**Searching crystals of four elements for a target effective electron mass**

Which of 11 crystals of four elements has an effective electron mass of 0.415 mₑ, within 0.030 mₑ? The effective electron mass is calculated for one candidate at a time with r2SCAN+rVV10 in VASP. A relaxation with r2SCAN preceded these calculations and fixed the structures.

Previous calculations supply the following values of band gap:

| candidate | structure | band gap (eV) |
|---|---|---|
| YSc2In2N5 | Cmcm | 1.26 |
| Ba4Zr3TiO12 | P4/mmm | 2.20 |
| Mg2SiGeO6 | Cc | 4.12 |
| La2YAl3O9 | P-3m1 | 3.74 |
| ZrSiSn2O6 | Amm2 | 2.33 |
| Al2In6AsP7 | P3m1 | 1.42 |
| Hf2GeSnO8 | P2 | 3.69 |
| ZnCd2HgSe4 | P3m1 | 0.50 |
| Ba3MgNb2O9 | P-3m1 | 3.25 |
| Ba2SrTi3O9 | Pm | 2.43 |
| SrCaZr2O6 | I-42m | 4.31 |

The choice of candidate follows a pattern seen earlier for crystals of four elements. Where the band gap is larger, the effective electron mass is mostly larger as well.

We begin with Ba2SrTi3O9. Its effective electron mass comes out as 0.731 mₑ.

This is too high, so a crystal with a smaller band gap is next: YSc2In2N5, with 1.26 eV. It gives 0.409 mₑ.

This crystal is therefore the one sought, and the search ends after two runs.